At which share of Ga replaced by Sn does the lattice parameter a of GaSb (zinc blende) come to 6.303 Å, within 0.009 Å? This is determined here by calculations with PBE, carried out in VASP. Only the settings 0, 6.25, 12.5 and 25 % were available for the runs.

Starting from 6.25 %, the first result is 6.261 Å. To learn which way the value moves, a second run is made at 12.5 %, since the result so far is too low. This run gives 6.309 Å. The value is close enough to the target, and the search ends after two runs.